We search 13 films that contain tantalum for one whose surface energy equals 2.796 J/m² within 0.100 J/m². Each candidate in turn gets a calculation with r2SCAN+rVV10 in the unnamed code.

Earlier calculations give the mean nearest-neighbour distance of each candidate, as the following table lists.

```
candidate         crystal structure    film  mean nearest-neighbour distance (Å)
TaGaO4(010)                    P2/c  16.7 Å                                1.902
TaInO4(001)                    P2/c   7.8 Å                                1.929
Ta3WMo2(110)                 P4/mmm   4.5 Å                                2.659
Ta2Ni3(110)                  P4/nmm   8.9 Å                                2.481
LaTaO4(010)                    P2/c  17.0 Å                                1.986
LiTaO3(11-20)                   R3c   5.2 Å                                1.859
TaVO5(010)                   P2_1/m   5.6 Å                                1.763
Ta2BP(11-20)                   R-3m   5.0 Å                                2.289
YTaO4(110)                     C2/c   4.7 Å                                1.933
Zr2TaSiC4(11-20)               P3m1   8.5 Å                                2.004
TaWC(11-20)                    P3m1   9.2 Å                                2.107
Hf2TaSi2(100)                P4/mbm  16.9 Å                                2.569
SrTa2O6(10-11)                P-31m  10.4 Å                                1.966
```

Earlier results for films that contain tantalum show that those with a larger mean nearest-neighbour distance mostly have a higher surface energy, and this guides the choice of the next candidate.

1. We begin with Zr2TaSiC4(11-20) and obtain 1.769 J/m².
2. Since the value is too low, we choose Ta2BP(11-20), with a larger mean nearest-neighbour distance of 2.289 Å. The calculation gives 2.844 J/m².

This crystal is therefore the one the search looks for.